Among 11 crystals that contain antimony, which has a bulk modulus of 117.07 GPa, within 3.00 GPa? We calculate the bulk modulus for one candidate after another with PBEsol in VASP. The table lists the volume per atom of every candidate, taken from earlier calculations.

```
candidate,volume per atom (Å³)
In3SbPN (P3m1),24.4
Ca2Mg3CdSb4 (Cm),27.8
CuSbS2 (P3m1),20.0
Ga4InSb5 (I-4),29.7
B6Sb5As (Cm),17.2
Al3GaSb4 (P-43m),29.2
VRuSb (half-Heusler),17.8
Ga3SbAs2 (P3m1),24.6
AlCdSbSe (R3m),28.6
AlGaInSb3 (Cm),30.7
GaCu6Sb (Pmm2),13.1
```

The choice is guided by a trend seen in earlier results for crystals that contain antimony: a larger volume per atom mostly comes with a lower bulk modulus. We begin with In3SbPN and obtain 62.45 GPa. The result falls short of the target. We therefore choose B6Sb5As, whose volume per atom is smaller (17.2 Å³), and obtain 110.69 GPa. The result is below target, so a smaller volume per atom is called for. GaCu6Sb has 13.1 Å³ and comes out at 133.87 GPa. The search stops here after three runs. The rule and the data collected up to this point place the volume per atom of the wanted crystal between 13.1 Å³ and 17.2 Å³, and none of the remaining candidates falls in that range. Of all results, B6Sb5As's value of 110.69 GPa came closest.